We are looking for a crystal among 11 crystals that contain iodine whose band gap is 1.78 eV to within 0.07 eV. The band gap is calculated for one candidate after another, using PBE+D3(BJ) in VASP 6.6.1. For each candidate, the volume per atom is known from previous calculations. These values are collected here.

| candidate | structure | volume per atom (Å³) |
|---|---|---|
| CdGeI4 | Pm | 35.35 |
| ZrZnI6 | R3 | 36.26 |
| CsPbI2Cl | P4/mmm | 45.12 |
| Bi2Te2ICl | P3m1 | 34.79 |
| TaIN | P3m1 | 18.97 |
| AgBiPI | R3m | 26.02 |
| NbBiP2I2 | P2/m | 27.38 |
| BiI | P6_3/mmc | 45.99 |
| ZrI4 | P2/c | 39.78 |
| Sr3Fe2I2O5 | I4/mmm | 18.13 |
| AsI3 | P-31m | 36.62 |

Earlier results for crystals that contain iodine show that those with a larger volume per atom mostly have a larger band gap. We used this to guide our choice of candidates.

1. The first candidate is Sr3Fe2I2O5, and its band gap comes out as 0.00 eV.
2. The result is below the target. Following the rule of thumb, we turn to a larger volume per atom and try ZrI4 (39.78 Å³), which gives 1.72 eV.

That matches the target of 1.78 eV, and so this crystal is the one sought. The search took two runs in total.